# Finding the biaxial strain in the (010) plane that gives Mn5Pd3Pt2 (P2/m) a chosen density

We want the density of Mn5Pd3Pt2 (P2/m) to come to 10.498 g/cm³, give or take 0.020 g/cm³, by changing the biaxial strain in the (010) plane. Each run is a calculation with PBE in VASP. Only the following settings are available for runs: 0, +1.2, +2.4 and +3.6 %.

At 0 %, the starting point, the result is 10.782 g/cm³. At this stage the value is too high. Physics helps with the next step: stretching a crystal usually lowers its density. We therefore choose +2.4 %, which gives 10.496 g/cm³. The value falls within the tolerance, so no further runs are needed. In all, the search took two runs.